Using LDA in PySCF 2.15.1, we calculate the effective electron mass of 9 crystals that contain potassium one by one until one reaches 0.75 mₑ within 0.02 mₑ. Before these calculations, all structures had been relaxed with PBEsol. For each candidate, the band gap from earlier calculations is listed below.

```
candidate	structure	band gap (eV)
KHf2BiO6	P4/mmm	1.9
K2PdBr4	P4/mmm	1.1
K3BrO	Pm-3m	0.7
K3AuO	Pm-3m	0.4
KZr2BiO6	P4/mmm	1.9
K2PdBr3Cl	Amm2	1.1
K2PdCl4	P4/mmm	1.3
K3IO	Pm-3m	1.0
K2PdBrCl3	Amm2	1.2
```

The choice is guided by earlier results for crystals that contain potassium: there, a larger band gap mostly means a larger effective electron mass. The first calculation, for K3AuO, gives 0.31 mₑ. Since the value is too low, we pick K2PdBrCl3, whose band gap is larger at 1.2 eV. The result is 0.85 mₑ. Since the value is too high, we pick K3IO, whose band gap is smaller at 1.0 eV. The result is 0.30 mₑ. This is too low, so next is a crystal with a larger band gap: K2PdBr4, with 1.1 eV. It gives 0.73 mₑ. This is the crystal that was looked for, and the search ends.